# Search over the strain along [001] under uniaxial stress for a target minimum direct gap of Si5Ge (C2/m)

The aim is a minimum direct gap of 0.669 eV for Si5Ge (C2/m), within 0.007 eV. The strain along [001] under uniaxial stress required is searched for with AM05 in VASP. Relaxation of the structures had been carried out beforehand with PBEsol. No settings other than -1.5, -1, -0.5 and 0 % were considered in the runs.

The search is started at -1.5 %, which gives 0.616 eV.

A value that is too low was obtained in the first run, which used the extreme setting. Only one side is therefore left, and -1 % is run next, giving 0.664 eV.

With this, the tolerance is satisfied. In total, two runs were made.